### Search over pressure for a target volume per atom in V2GeC (P6_3/mmc)

The aim is to find the pressure at which the volume per atom of V2GeC (P6_3/mmc) reaches 11.15 Å³, within 0.03 Å³. This is determined by calculations with PBEsol in the unnamed plane-wave code. Of all conceivable settings, runs are possible only at -2, -1, 0, 0.3, 1.5, 3, 7.5 and 10 GPa.

The first setting tested was 10 GPa, giving 11.03 Å³.

As the result is too low and pressure lowers the volume per atom, the search was moved accordingly. With 1.5 GPa, 11.45 Å³ was obtained.

Joining the last two results by a straight line puts the target at roughly 7.57 GPa. At 7.5 GPa, the nearest available setting, the result was 11.14 Å³.

This is within the tolerance of the target, and the search was ended after three runs.